Searching crystals that contain tin for a target band gap

We calculate the band gap of 15 crystals that contain tin one by one with PBE+D3(BJ) in GPAW until one reaches 2.590 eV within 0.100 eV. For the structures, we rely on a prior relaxation with PBE.

The mean atomic mass of each candidate is already known and appears in the following table.

| candidate | structure | mean atomic mass (u) |
|---|---|---|
| Sn3As4 | Fd-3m | 94 |
| Cs2Sn2I3Cl3 | Pmmm | 99 |
| CdCu2SnTe4 | I-42m | 109 |
| SnSiO4 | P-3m1 | 35 |
| LaSn3 | Cu3Au type | 124 |
| SnO2 | Fd-3m | 50 |
| Si3SnO8 | P2/m | 28 |
| Sn4TeSeS6 | Cm | 73 |
| Sn2TeS3 | Ima2 | 77 |
| Zn3Sn2O5 | Imm2 | 51 |
| KAu4GeSn | Ima2 | 145 |
| SnO2 | rutile | 50 |
| Ca2Hg3Sn | R-3m | 133 |
| Si3GeSnC3 | Pmm2 | 39 |
| CdSi2SnO7 | C2 | 36 |

The choice follows a trend from earlier results for crystals that contain tin: where the mean atomic mass is higher, the band gap is mostly smaller.

Our first calculation, for SnSiO4, gives a band gap of 1.677 eV. The value falls short of the target, so we move to Si3SnO8, whose mean atomic mass of 28 u is lower. It gives 2.521 eV. This crystal is the one the search looks for, so it ends here.